Using VASP with PBE, formation energy is calculated candidate by candidate to find which of 10 crystals that contain sodium reaches -1.1260 eV/atom within 0.0400 eV/atom. Earlier calculations give the volume per atom of each candidate, as listed below.

| candidate | structure | volume per atom (Å³) |
|---|---|---|
| NaBiF4 | R-3m | 15.688 |
| Cs3NaH4 | Pmmm | 28.724 |
| Na6PN | P-6m2 | 20.547 |
| NaAgCl2 | R-3m | 22.585 |
| Na2CuO2 | Immm | 13.546 |
| Na2CdSn | P6_3/mmc | 28.180 |
| Na2BiSbSeS3 | Imm2 | 24.064 |
| NaAgHI | P4mm | 24.286 |
| KNaO | half-Heusler | 19.009 |
| NaHgSb | P6_3/mmc | 30.426 |

Among crystals that contain sodium, a larger volume per atom has mostly gone with a higher formation energy in earlier results. The choice of candidates follows this trend.

First in line is Na2CdSn, with a formation energy of -0.2179 eV/atom. Next is NaAgCl2, whose volume per atom of 22.585 Å³ is smaller. Its result is -1.1338 eV/atom. With this, the crystal sought is found after two runs.